# Finding the biaxial strain in the (0001) plane that gives WSe2 (P6_3/mmc) the in-plane stress we want

We want the biaxial strain in the (0001) plane at which the in-plane stress of WSe2 (P6_3/mmc) reaches -3.399 GPa, within 0.500 GPa, and we find it with PBE+D3(BJ) calculations in VASP. The runs are limited to -2, -1, +1 and +2 %, and nothing in between.

The first run, at -2 %, gives -5.054 GPa.

Right now we are too low. Here the physics helps: more stretching needs more tensile stress. That points us to -1 %, which gives -2.425 GPa. Between -2 % and -1 % there is no other setting, and the target of -3.399 GPa lies between their results. Neither is within the tolerance, so we report the closer one, -1 %, with -2.425 GPa. Linear interpolation puts the target at about -1.4 %.